# Identifying a crystal with the target minimum direct gap among crystals with the wurtzite structure

We search 15 crystals with the wurtzite structure for a minimum direct gap of 2.593 eV, within 0.300 eV, with one PBEsol calculation in Quantum ESPRESSO 7.5 per candidate.

Previously calculated volumes per atom of the candidates are given in the table below.

```
candidate  volume per atom (Å³)
BeO                        6.88
CdTe                      34.37
ZnS                       19.17
GaP                       20.06
BeSe                      16.82
BeTe                      22.00
MgSe                      26.07
GaN                       11.36
LiBr                      24.48
AgCl                      25.52
LiCl                      20.13
BSb                       17.78
AgI                       33.54
LiI                       31.78
LiF                        9.98
```

Among crystals with the wurtzite structure, a larger volume per atom has mostly gone with a smaller minimum direct gap in earlier results. The choice is guided by this.

BeO comes first and gives 7.523 eV. Since the result is too high, we turn to a larger volume per atom and take AgCl (25.52 Å³). It gives 1.050 eV. Linearly, the last two results point to a volume per atom of about 21.08 Å³. Among the remaining candidates, BeTe (22.00 Å³) is closest. It gives 2.772 eV. The search therefore ends here, with this crystal as the one sought.